## Selecting from films that contain selenium by electron affinity

One candidate at a time, the electron affinity is calculated with r2SCAN in VASP 6.6.1 until one of 12 films that contain selenium gives 4.22 eV within 0.06 eV. All structures had been relaxed with PBEsol prior to the calculations. Candidates and their band gap from prior calculations:

| candidate | crystal structure | film | band gap (eV) |
|---|---|---|---|
| NaCuSe(100) | P4/nmm | 10.1 Å | 0.50 |
| LiAsSe2(110) | C2/m | 16.3 Å | 0.31 |
| Zn3Cd2SeS4(11-20) | R3m | 7.9 Å | 2.39 |
| Ge2SnTe2Se(010) | Cm | 6.3 Å | 0.53 |
| CdPbSe2(100) | Pmn2_1 | 6.1 Å | 0.96 |
| ZnHgSe2(100) | – | 11 Å, Se at the surface | 1.22 |
| MgCd4Te3Se2(100) | I-4m2 | 4.5 Å | 2.25 |
| MgCdSeS(11-20) | – | 8 Å, Se at the surface | 2.55 |
| Ge3TeSeS(010) | Cm | 5.9 Å | 0.66 |
| Bi2SeO2(100) | I4/mmm | 7.7 Å | 1.71 |
| Cu2GeSe3(010) | Cc | 17.6 Å | 0.21 |
| Mg2SeS(11-20) | R-3m | 5.6 Å | 0.96 |

Earlier results for films that contain selenium show that a larger band gap mostly goes with a smaller electron affinity. This guides the choice of the next candidate.

First run on CdPbSe2(100): 4.10 eV. A smaller band gap should raise the result. Candidate Ge3TeSeS(010) (0.66 eV) gives 4.19 eV. This crystal meets the target within tolerance, found after two runs. End of search.